Here the goal is a minimum direct gap of 0.927 eV, to within 0.100 eV, and the candidates are 12 crystals of space group Cm. Using PBEsol in SIESTA, we calculate them one at a time. The mean atomic mass of every candidate is already known:

| candidate | mean atomic mass (u) |
|---|---|
| CsAuBr2Cl | 105 |
| AlBAs2 | 47 |
| Zr3HfO8 | 48 |
| LuTa2AlSe8 | 100 |
| Al4BiSb3 | 85 |
| AlGaAsP | 51 |
| Ge2SnTe2Se | 100 |
| GeSnTe2 | 112 |
| Cu5Ag3O4 | 59 |
| Al6PN5 | 22 |
| MgZrAl4N6 | 26 |
| AlGaIn2N4 | 48 |

Among crystals of space group Cm, a higher mean atomic mass has mostly gone together with a smaller minimum direct gap in earlier results. That helps decide which candidate to try.

The search begins with LuTa2AlSe8, giving 0.435 eV. Since the value falls short, we look for a lower mean atomic mass and choose Cu5Ag3O4, with 59 u. Its result is 0.315 eV. The result for Cu5Ag3O4 moved away from the target, against the rule of thumb, so the mean atomic mass is not all that counts. The search goes on. Since the value falls short, we look for a lower mean atomic mass and choose AlBAs2, with 47 u. Its result is 0.978 eV. This crystal fits the target of 0.927 eV, and the search ends here.